We want the biaxial strain in the (001) plane that brings the in-plane stress of Zr4Co7Ge6 (Im-3m) to -5.88 GPa, with a tolerance of 0.50 GPa. To find it, we run calculations with PBEsol in Quantum ESPRESSO at several settings. Only the settings -1.6, -0.8, +0.8 and +1.6 % are open to us, so we work with these.

Run one is at +0.8 % and yields 2.63 GPa.

The value so far is too high. Since more stretching needs more tensile stress, the next setting should be -0.8 %. It gives -2.78 GPa.

A linear estimate from the last two runs puts the target at roughly -1.72 %. The nearest setting we can use is -1.6 %, which gives -5.76 GPa.

That is within the tolerance of the target, so no further runs are needed.